The question was which biaxial strain in the (100) plane brings the band gap of Ta2O5 (Pmmn) to 2.446 eV, give or take 0.020 eV. I answered it with PBE runs in GPAW 26.7.0. The calculations can only be done at -0.75, 0, +0.75 and +1.5 %, so those are the values to pick from.

I began with a run at 0 %. It came out at 2.299 eV. That was below the target, and one run can't show the direction. A second run at +0.75 % gave 2.402 eV. Still short of the target, though the direction was right. I tried +1.5 % next. The result was 2.492 eV. +0.75 % and +1.5 % are neighbours among the settings. The target of 2.446 eV lies between their results, but neither is within the tolerance. The closest is +0.75 %, with 2.402 eV. A straight line between the two reaches the target at about +1.12 %.